Using SIESTA with vdW-DF-cx, we look for the strain along [001] under uniaxial stress at which the volume per atom of Mg3ZnO4 (P4/mmm) comes to 9.65 Å³, to within 0.01 Å³. Sampling is restricted to -3.6, -2.4, -1.2 and 0 %, with nothing in between.

A first calculation at 0 % returns 9.71 Å³. So far the result is too high. Because stretching a crystal usually gives it more volume, the search turns to -1.2 %. The run there gives 9.65 Å³. The target of 9.65 Å³ is met within the tolerance, and the search is complete after two runs.